Among 14 crystals that contain lead, we look for one whose shear modulus equals 12.4 GPa to within 2.0 GPa. The shear modulus is calculated with MACE-MPA-0 in MACE, one candidate after another. Before starting, we list the formation energy of each candidate, which is known from earlier calculations.

| candidate | structure | formation energy (eV/atom) |
|---|---|---|
| Nb6InPb | Pm-3 | 0.04 |
| GePb2Se2S | Immm | -0.42 |
| Ca2TiPbO6 | P4/mmm | -2.38 |
| Si2Ge3SnPbC | Pmm2 | 0.31 |
| SrTi2PbO6 | Cmcm | -2.87 |
| KNaLi6Pb2O8 | P1 | -1.64 |
| Ge4SnPb3 | P-43m | 0.20 |
| ZrHfPb2O6 | R3m | -2.66 |
| Sr2GePbO6 | P4/mmm | -2.02 |
| ZrSiGePbO8 | P2 | -2.10 |
| Si14GePb | P-42m | 0.10 |
| CdPtPb | half-Heusler | -0.22 |
| Si6SnPb | P-42m | 0.21 |
| Sr2MgNb2PbO9 | P-3m1 | -2.74 |

Within crystals that contain lead, earlier results show that a lower shear modulus is mostly found together with a higher formation energy, and we let this guide the choice. The search opens with Si2Ge3SnPbC, whose calculated shear modulus is 10.1 GPa. As the last result is too low, we pick Ge4SnPb3, whose formation energy of 0.20 eV/atom is lower, and find 12.7 GPa. That falls within the tolerance, so the search ends here with this crystal after two runs.